This section seeks the biaxial strain in the (001) plane for which Si3Ge3N8 (Pm) attains a volume per atom of 11.48 Å³, allowing a deviation of 0.02 Å³. The volume per atom is calculated with PBE using VASP. Runs were possible at -3, -2, -1 and 0 % only, and the discussion below is confined to these settings.

A first run is made at 0 %, yielding 11.62 Å³. At -2 %, the calculation gives 11.32 Å³. This setting was selected because the preceding value was too high and because stretching a crystal usually gives it more volume. Linear estimation from the two latest runs suggests a setting of about -0.9 %. The nearest available choice, -1 %, is calculated next and yields 11.47 Å³. With this result, the target of 11.48 Å³ is met within the tolerance, and the search concludes after three runs.